Searching crystals of three elements for a chosen density

In this example we search among 12 crystals of three elements. The goal is a density of 5.9 g/cm³, within 0.1 g/cm³. We run LDA calculations in CP2K, one candidate after another. Here are the candidates with their mean atomic mass. These values are known in advance.

\begin{tabular}{lrr}
\hline
candidate & structure & mean atomic mass (u) \\
\hline
GaInTe2 & R-3m & 109.94 \\
Al2Ge2Se5 & P-3m1 & 66.01 \\
Si3GeC2 & P2\_1 & 30.15 \\
Ga3In5Se8 & P3m1 & 88.44 \\
Cd6BiAs3 & R-3m & 110.82 \\
AlIn3Sb4 & Pmmm & 107.31 \\
Al3AsP2 & Imm2 & 36.30 \\
CsCdF3 & cubic perovskite & 60.46 \\
Zn2SeS & I-42d & 60.45 \\
Ga6AsP5 & Pmm2 & 54.01 \\
CrSiTe3 & R-3 & 92.58 \\
ZrSnO3 & P4mm & 51.59 \\
\hline
\end{tabular}

Here is a useful pattern from earlier results. Among crystals of three elements, the density is mostly higher when the mean atomic mass is higher. This guides the search. The first candidate is Cd6BiAs3. Its density comes out as 7.3 g/cm³. The target is lower than this. We move to a crystal with a lower mean atomic mass. That is Ga3In5Se8, at 88.44 u. The result is 5.6 g/cm³. By a straight line through the last two points, the target lies near 92.39 u in mean atomic mass. CrSiTe3 (92.58 u) is nearest and gives 5.9 g/cm³. Here we have found the crystal we were looking for. No more candidates need checking.